## Picking a candidate from crystals of four elements with a given formation energy

Out of 10 crystals of four elements, the goal is one with a formation energy of -0.541 eV/atom, within 0.080 eV/atom. Candidates are calculated one after another with PBE in GPAW.

For each candidate, the mean nearest-neighbour distance is known from earlier work. The table lists them.

| candidate | mean nearest-neighbour distance (Å) |
|---|---|
| LaTiSeO2 (P4/mmm) | 2.2961 |
| TaNbGaCo3 (P-6m2) | 2.5002 |
| Cd4TeSe2S (Pmm2) | 2.6454 |
| ZnGeAsP (I2_12_12_1) | 2.4057 |
| MgZr4GeC2 (P-6m2) | 2.4998 |
| ZrHfSO3 (Amm2) | 2.1859 |
| Li2GeSeS2 (Cc) | 2.3106 |
| TiVPb2O6 (P4/mmm) | 2.1275 |
| Sr2ScBiO6 (Imm2) | 2.2293 |
| YInPdO4 (I4mm) | 2.1371 |

Earlier results for crystals of four elements show that those with a larger mean nearest-neighbour distance mostly have a higher formation energy. That is a useful guide when choosing the next candidate.

Starting with LaTiSeO2, the result is -2.280 eV/atom. The result is below the target, so I moved to a crystal with a larger mean nearest-neighbour distance, namely Cd4TeSe2S (2.6454 Å). That gives -0.582 eV/atom. So this crystal is the one, found after two runs.